The task is to find the biaxial strain in the (001) plane that gives VCoNiSi6 (I4mm) a volume per atom of 14.06 Å³ within 0.02 Å³. Each run is a PBE calculation in SIESTA 5.4.2. Only 0, +1, +2 and +3 % are available as settings for the runs.

The first run, at +3 %, gives 14.31 Å³. So far the value is too high. The next setting follows from the fact that stretching a crystal usually gives it more volume, which points to +2 %. Its result is 14.18 Å³. A straight line through the last two runs reaches the target at about +1.1 %. The nearest available setting is +1 %, which gives 14.05 Å³. That meets the target within the tolerance, and the search ends there.